The 10 crystals that contain zirconium considered here are calculated one at a time with PBE in GPAW, until one gives a density of states near the Fermi level of 0.55 states/eV per atom within 0.03 states/eV per atom.

The following table gives, for each candidate, the mean nearest-neighbour distance as found in earlier calculations.

| candidate | structure | mean nearest-neighbour distance (Å) |
|---|---|---|
| ZrHfAlN3 | P3m1 | 2.16 |
| ZrTa2C3 | Immm | 2.25 |
| MgZr | CsCl type | 3.05 |
| ZrWGe | P3m1 | 2.65 |
| ZrNbO4 | P-4m2 | 2.05 |
| Zr2SiGe | P2_1/m | 2.66 |
| ZrW2Mo | P2/m | 2.76 |
| ZrTa2 | cubic Laves | 2.94 |
| Zr2Zn | I4/mmm | 2.93 |
| ZrTiGe2 | Amm2 | 2.67 |

In earlier results for crystals that contain zirconium, those with a larger mean nearest-neighbour distance have mostly shown a higher density of states near the Fermi level. The search makes use of this.

ZrW2Mo is taken first. Its density of states near the Fermi level is 0.79 states/eV per atom. With the result above the target, ZrWGe follows, having a mean nearest-neighbour distance of 2.65 Å, which is smaller. Its result is 0.54 states/eV per atom. As the value meets the target of 0.55 states/eV per atom within the tolerance, the search ends with this crystal.